### Choice of the thickness of a film with (100) faces for a wanted work function in NbAsP (C2/m)

The work function of NbAsP (C2/m) is to be brought to 4.66 eV, within 0.01 eV. The required thickness of a film with (100) faces is found by runs with PBE, done in GPAW. No settings other than 4, 8, 12.1 and 16.1 Å can be used for the runs.

The search is started at 12.1 Å. The result is 4.58 eV. This is too low. From one run, the direction is not known. So a second run is made at 16.1 Å. It gives 4.66 eV. This lies within the tolerance of the target. The search is finished after two runs.